This exercise looks for a formation energy of -0.620 eV/atom, within 0.100 eV/atom, among 14 crystals that contain yttrium. Candidates are run one after the other with optB88-vdW in VASP.

For guidance we use the mean atomic mass, which is known for all candidates:

| candidate | mean atomic mass (u) |
|---|---|
| Ba2YSbO6 (Fm-3m) | 58 |
| YAlO3 (P6_3/mmc) | 33 |
| LuYF6 (P2/m) | 47 |
| YSn3 (Cu3Au type) | 111 |
| LuYZrTa (Pmm2) | 134 |
| YIn3 (Cu3Au type) | 108 |
| YMg3 (Fm-3m) | 40 |
| YN (P6_3/mmc) | 51 |
| YScGaN3 (P3m1) | 41 |
| Y3TlC (Pm-3m) | 97 |
| YAl3 (Cu3Au type) | 42 |
| LaY4Mg5 (P4/mmm) | 62 |
| YAlO3 (Pnma) | 33 |
| Y6Al2N (Fm-3m) | 67 |

For crystals that contain yttrium, earlier results link a higher mean atomic mass to a higher formation energy in most cases. The choice of candidates follows this rule.

First we calculate YAlO3 (Pnma): the formation energy is -3.722 eV/atom. Since the value is below the target, the next choice is YIn3, whose mean atomic mass is higher at 108 u. The result is -0.439 eV/atom. We need a lower value and therefore a lower mean atomic mass. The next candidate, Y3TlC (97 u), yields -0.598 eV/atom. This crystal is the one that was looked for, and the search ends.